## Volume per atom of SiO2 (Cc) as a function of strain along [010] under uniaxial stress

Calculations with rev-vdW-DF2, carried out in CP2K 2026.2, are used to find the strain along [010] under uniaxial stress that brings the volume per atom of SiO2 (Cc) to 13.945 Å³, within 0.030 Å³. Calculations are available only at the following settings: -3.6, -2.4, -1.2 and 0 %.

The search begins at 0 %, with a result of 14.498 Å³. At this point the value is too high. From physics, stretching a crystal usually gives it more volume, so -1.2 % comes next, with a result of 14.248 Å³.

A straight line through the last two runs reaches the target at about -2.7 %. The nearest available setting is -2.4 %, which gives 14.091 Å³. The last two runs, joined by a straight line, point to roughly -3.5 %. -3.6 % is the closest setting available and yields 13.965 Å³. Here the result is close enough to 13.945 Å³ to fall within the tolerance, which ends the search.

The runs described above are listed below in the order in which they were made.

```
strain (%)  volume per atom (Å³)
0                         14.498
-1.2                      14.248
-2.4                      14.091
-3.6                      13.965
```